Among 9 films that contain strontium, a minimum direct gap of 2.52 eV (tolerance 0.10 eV) is sought. Each candidate is calculated in turn with r2SCAN using the unnamed plane-wave code.

From earlier calculations, the mean nearest-neighbour distance values are as follows.

```
candidate         crystal structure    film  mean nearest-neighbour distance (Å)
BaSrCa2Sb2O(100)               I4mm   4.8 Å                               2.7118
Sr2TaGaO6(100)                 I4/m   5.5 Å                               1.9841
Sr2ZrSnO6(100)               P4/mbm  11.6 Å                               2.1158
Sr2Ca2Bi2O(100)                Imm2   4.8 Å                               2.6953
SrMg2As2(10-11)               P-3m1  10.1 Å                               2.7395
SrGeF6(110)                   Fm-3m   8.9 Å                               1.8678
SrW2O6(010)                    C2/m   8.8 Å                               1.9168
Sr2ZnAsP(110)                Cmc2_1   4.1 Å                               2.5768
SrCu2SiS4(100)                I-42m  15.3 Å                               2.2802
```

The choice follows a trend seen in earlier results for films that contain strontium: where the mean nearest-neighbour distance is larger, the minimum direct gap is mostly smaller.

1. The first candidate is Sr2TaGaO6(100), with a calculated minimum direct gap of 4.05 eV.
2. To bring the value down, Sr2ZnAsP(110) is taken next, with a larger mean nearest-neighbour distance of 2.5768 Å. It gives 1.43 eV.
3. Linear estimate: mean nearest-neighbour distance about 2.3302 Å. Nearest remaining candidate: SrCu2SiS4(100), at 2.2802 Å. Result: 1.70 eV.
4. This is too low, so the next candidate has a smaller mean nearest-neighbour distance: Sr2ZrSnO6(100), with 2.1158 Å. It gives 2.98 eV.

The search stops here with no match. For the mean nearest-neighbour distance, the results so far and the search rule give a range of 2.1158 Å to 2.2802 Å, which contains no untried candidate. In total, four runs were made, and the closest was Sr2ZrSnO6(100) with 2.98 eV.